Share of Si replaced by Ge and the bulk modulus of Si2N2O (Cmc2_1)

The question here is at which share of Si replaced by Ge the bulk modulus of Si2N2O (Cmc2_1) comes within 2.0 GPa of 112.4 GPa. I answered it with PBEsol calculations in the unnamed code. Only the settings 0, 25, 50, 75 and 100 % are open to calculation here.

A first calculation at 75 % gives 88.0 GPa. This is below the target. To learn which way to go, I made a second run at 25 % and obtained 111.8 GPa. This is within the tolerance, so I ended the search here.